Which of 9 point defects in crystals that contain aluminium has a substitution energy of 1.396 eV, within 0.100 eV? To answer this, PBE calculations are run in Quantum ESPRESSO 7.5 on one candidate after another. For each candidate, the distance to the site's neighbours is already known from earlier calculations. These values are listed below.

| candidate | crystal structure | defect | mean distance to neighbours (Å) |
|---|---|---|---|
| ScAlCl6 | R-3 | Ti-doped, cell of 32 atoms | 2.42 |
| MgAl | R-3m | Ge-doped, cell of 32 atoms | 3.04 |
| ScAl2N3 | P-3m1 | S-doped, cell of 36 atoms | 2.36 |
| Al5GaAs3P3 | Cm | Se-doped, cell of 24 atoms | 2.57 |
| AlP | zinc blende | Te-doped, cell of 32 atoms | 2.70 |
| ScAl2InN4 | Pm | C-doped, cell of 32 atoms | 2.10 |
| Al2CdTe4 | I-4 | Au-doped, cell of 35 atoms | 2.77 |
| Zr2AlN | P6_3/mmc | P-doped, cell of 32 atoms | 2.43 |
| Al6CoAg3 | P3m1 | Pb-doped, cell of 30 atoms | 2.61 |

Among point defects in crystals that contain aluminium, earlier results show that those with a larger distance to the site's neighbours mostly have a lower substitution energy. This trend guided the choice of candidates.

The first calculation is made for Te-doped AlP and gives 1.522 eV. This is too high, so a crystal with a larger distance to the site's neighbours is tried next: Au-doped Al2CdTe4, whose distance to the site's neighbours is 2.77 Å. It gives 1.408 eV. This crystal therefore meets the target of 1.396 eV, and no further candidates need to be examined.